We want to find the pressure at which K2LuAgCl6 (Fm-3m) has a mean nearest-neighbour distance of 2.822 Å, give or take 0.004 Å. The runs use PBE in VASP 6.6.1. Calculations are possible at 0, 1, 2 and 4 GPa, and at no other settings.

Running at 4 GPa first, we obtain 2.736 Å. So far the value is too low, and pressure usually brings the atoms closer together. That points to 2 GPa as the next setting, and it gives 2.773 Å. A linear estimate from the last two runs suggests -0.6 GPa. The nearest setting on offer is 0 GPa, and it gives 2.820 Å. This is within the tolerance of the target, so the search stops here.

All runs are summarised in the following table, kept in the order in which they ran.

| pressure (GPa) | mean nearest-neighbour distance (Å) |
|---|---|
| 4 | 2.736 |
| 2 | 2.773 |
| 0 | 2.820 |